**Matching a specified transverse speed of sound among crystals that contain cobalt**

Using SevenNet and SevenNet-0, the transverse speed of sound is calculated for candidates from a set of 13 crystals that contain cobalt, one at a time, until a value within 0.05 km/s of 1.90 km/s is found. Candidates and their known mean atomic mass:

| candidate | mean atomic mass (u) |
|---|---|
| Ta2Co12P7 (P-6) | 61 |
| NbMnAlCo (F-43m) | 58 |
| CoNiPt (P3m1) | 104 |
| CoNiW2 (Pmmm) | 121 |
| Co5Ir3 (Fmm2) | 109 |
| AlGaCoRu (P4mm) | 64 |
| Y2CoSn8 (P4/mmm) | 108 |
| Co3Ni5Si3Ge5 (Pm) | 57 |
| FeCo2Pb (Heusler) | 95 |
| Co2NiPd (Pmmm) | 71 |
| CoRh (P-3m1) | 81 |
| AlCoNi (half-Heusler) | 48 |
| MgCoTe4 (P2_1/c) | 99 |

Selection rule, valid for crystals that contain cobalt: a higher mean atomic mass mostly indicates a lower transverse speed of sound, according to earlier results. The first candidate is Ta2Co12P7. Its transverse speed of sound is 2.30 km/s. To lower the result, CoRh is chosen, whose mean atomic mass is higher (81 u). Its value is 2.50 km/s. CoRh moves the result in the wrong direction. The rule based on mean atomic mass does not hold in this case, and the search is continued. Since the value exceeds the target, the search moves to a higher mean atomic mass. Co5Ir3, at 109 u, gives 1.88 km/s. This crystal meets the criterion, which concludes the search.